Setting the density of ZnS (wurtzite) through the choice of biaxial strain in the (11-20) plane

We look for the biaxial strain in the (11-20) plane that brings the density of ZnS (wurtzite) to 4.062 g/cm³, to within 0.008 g/cm³, with PBE calculations run in VASP. The available settings are -3.6, -2.4, -1.2 and 0 %, and no others.

Starting point: 0 %, giving 4.005 g/cm³. So far the result is too low, and stretching a crystal usually lowers its density. The search therefore moves to -1.2 % and obtains 4.062 g/cm³. The result is close enough to 4.062 g/cm³, and the search ends here.